The target is an effective electron mass of 0.990 mₑ, within 0.040 mₑ, among 15 crystals that contain oxygen. We evaluate the candidates singly with PBE+U in SIESTA. The crystal structures stem from an earlier r2SCAN relaxation. The table below lists the minimum direct gap of every candidate from earlier calculations.

```
candidate                  minimum direct gap (eV)
Ba3HfTi2O9 (Amm2)                             3.22
ZrHf3O8 (Immm)                                3.69
HfSiO4 (P-3m1)                                4.14
SrHfAl2O6 (I-42m)                             3.29
AlInCu2O4 (P2/m)                              1.34
KScZr2O6 (Pmm2)                               3.88
HfPbO3 (cubic perovskite)                     2.47
ZrSn2Pb3O9 (Cmmm)                             2.66
KScTi2O6 (Amm2)                               3.34
SrZrAl2O6 (P4/mmm)                            2.30
SrAl2SnO6 (I-42m)                             0.99
SnPbO3 (cubic perovskite)                     2.16
KScTi2O6 (Pmm2)                               3.58
SrTiAl2O6 (R32)                               2.01
KScHf2O6 (Pmm2)                               3.87
```

Earlier results for crystals that contain oxygen show that those with a larger minimum direct gap mostly have a larger effective electron mass. This guides the choice of candidates.

The search starts with SrZrAl2O6 and yields 0.604 mₑ. The value falls short, so we move to Ba3HfTi2O9, with a larger minimum direct gap of 3.22 eV. It returns 0.853 mₑ. A linear estimate from the last two results suggests a minimum direct gap of about 3.73 eV. Among those left, ZrHf3O8 is closest with 3.69 eV. Its result is 0.861 mₑ. Too low. The next candidate, KScZr2O6, has a larger minimum direct gap (3.88 eV) and yields 0.893 mₑ. The result falls short of the target. We therefore pick HfSiO4, whose minimum direct gap is larger at 4.14 eV, and obtain 1.024 mₑ. This crystal meets 0.990 mₑ, and the search concludes.